To find the biaxial strain in the (100) plane at which the density of TaNbAl2O8 (Cm) comes to 5.391 g/cm³ within 0.010 g/cm³, we ran r2SCAN calculations in VASP. The possible settings were -3, -2, -1 and 0 %, and runs were restricted to these.

We started at 0 %, which gave 5.364 g/cm³.

Because stretching a crystal usually lowers its density and the last result was too low, the next setting followed directly: −1 %. Its run gave 5.423 g/cm³. The search ended without a match. The target of 5.391 g/cm³ lay between the results for −1 % and 0 %, which are adjacent settings, yet both missed the tolerance. 0 % came closest at 5.364 g/cm³. Linear interpolation put the target at about −0.5 %.